Of 13 crystals that contain titanium, which reaches a density of states near the Fermi level of 1.584 states/eV per atom, within 0.030 states/eV per atom? Calculations with RPBE in SIESTA 5.4.2 answer this, one candidate at a time. The mean nearest-neighbour distance of each candidate, known from earlier calculations, is listed below.

| candidate | mean nearest-neighbour distance (Å) |
|---|---|
| Ti3NiSi4 (Pm) | 2.4539 |
| Ti6BiSb (P-6m2) | 2.9131 |
| Ti2Nb2VN5 (I4mm) | 2.1223 |
| TiCdSO2 (P4/mmm) | 2.2117 |
| TiCuIrW (P4mm) | 2.6230 |
| TiNiCuW (P4mm) | 2.5749 |
| TiTaO4 (Cmmm) | 2.0232 |
| ZrTiNbN3 (Imm2) | 2.1962 |
| HfTiN2 (P4/mmm) | 2.2210 |
| Zr2TiTaN4 (P4/mmm) | 2.2519 |
| TiAlRu2 (Heusler) | 2.6539 |
| YTiSi (P4/nmm) | 2.8142 |
| ZrTi2N2O (I4mm) | 2.1350 |

Within crystals that contain titanium, earlier results show mean nearest-neighbour distance and density of states near the Fermi level mostly rising together, a larger mean nearest-neighbour distance with a higher density of states near the Fermi level. This guides the search.

1. First candidate: YTiSi. Its density of states near the Fermi level comes out as 1.047 states/eV per atom.
2. The result lies below the target, so Ti6BiSb is tried next, as its mean nearest-neighbour distance is larger (2.9131 Å). It gives 1.570 states/eV per atom.

That is close enough to the target, and this crystal is the one looked for.